We need the biaxial strain in the (001) plane that brings the density of Fe2Ni5Cu (Pmmm) to 8.56 g/cm³, within 0.01 g/cm³. Runs are made with PBE in the unnamed code. Results can be obtained only for -0.5, 0, +0.5 and +1 %.

The first run is at 0 %. It gives 8.62 g/cm³. Current result: too high. From physics, stretching a crystal usually lowers its density. So the search moves to +0.5 %. Result: 8.59 g/cm³. The last two points, joined by a straight line, hit the target near +1.00 %. Next run: +1 %. Result: 8.56 g/cm³. The target was 8.56 g/cm³. This result is within the tolerance, so the search stops.